Task: find the pressure at which the change in volume per atom of LiScFe2O4 (P4/mmm) reaches −3.599 %, within 0.200 %. Calculations use PBE in VASP. The run grid is fixed at 2, 4, 6 and 8 GPa. Points between these settings cannot be run.

Run 1 at 2 GPa gives −2.009 %. The first run used a setting at the end of the range. Its result was too high. Only settings on one side remain. The next run uses 4 GPa. It gives −3.630 %.

This falls within the tolerance, and the search is done. For reference, interpolation puts exactly −3.599 % at about 3.96 GPa.